The aim is to determine the thickness of a film with (110) faces at which the density of states near the Fermi level of WSi2 (I4/mmm) reaches 0.71 states/eV per atom to within 0.01 states/eV per atom. The question is addressed through calculations with PBE in GPAW. Runs were possible at 4.6, 6.9, 9.1 and 11.4 Å only, and the discussion below is confined to these settings.

A first run is made at 9.1 Å, yielding 0.53 states/eV per atom. As the value falls short of the target and the direction of change is not yet known, a second run is carried out at 11.4 Å. It gives 0.51 states/eV per atom.

The previous step took the value further from the target. Reversing direction, a run at 6.9 Å yields 0.72 states/eV per atom. The result agrees with the target of 0.71 states/eV per atom to within the tolerance, so no further runs are required.